# Finding the pressure that gives Co2Si (P6_3/mmc) a chosen volume per atom

We vary the pressure for Co2Si (P6_3/mmc). The goal is a volume per atom of 10.13 Å³, within 0.03 Å³. The calculations use PBEsol in VASP. Only a fixed set of settings is available. These are 0, 4, 8 and 16 GPa.

The first setting tried is 16 GPa. It yields 9.76 Å³. The result so far is too low. We know that pressure lowers the volume per atom. So the next run uses 8 GPa. It gives 10.01 Å³. A linear estimate from the last two runs points to about 4.2 GPa. We take the nearest setting, 4 GPa. The result is 10.15 Å³. The result agrees with 10.13 Å³ within the tolerance. The search ends after three runs.

Here are all of these runs in one table. The first row is the earliest run.

```
pressure (GPa)  volume per atom (Å³)
16                              9.76
8                              10.01
4                              10.15
```